The minimum optical phonon frequency of Zr2Rh (I4/mcm) depends on the biaxial strain in the (001) plane. Using PBEsol in the unnamed code, we search for the setting that brings it to 100.0 cm⁻¹, within 0.5 cm⁻¹. Each run must use one of the following settings: -2.25, -1.5, -0.75 and 0 %.

Starting at 0 %, the value comes out as 89.9 cm⁻¹. An extreme setting was tried first. Its result falls short of the target, which leaves settings on one side only. Next: -0.75 %, with 94.1 cm⁻¹. A linear estimate from the last two runs places the target near -1.80 %. We therefore run at -1.5 %, the closest setting available, and obtain 97.0 cm⁻¹. According to a straight line through the last two points, the target lies at roughly -2.28 %. At -2.25 %, the nearest available setting, the value is 100.0 cm⁻¹. This result lies within the tolerance of the target, and the search ends here.